Calculations with PBEsol, performed in the unnamed code, are used to determine the biaxial strain in the (111) plane at which the Drude plasma energy of ScS (rock salt) equals 6.693 eV to within 0.010 eV. Calculations are available only at the following settings: 0, +1, +2 and +3 %.

Starting at 0 %, one obtains 6.801 eV.

The first run used the extreme setting, and the value it gave is too high. Only settings on one side of the range remain, so +2 % is tried next. It gives 6.599 eV.

Drawing a straight line through the two most recent points, one expects the target at roughly +1.1 %. The run at +1 %, the nearest available setting, gives 6.698 eV.

This agrees with the target of 6.693 eV within the tolerance, and the search ends after three runs.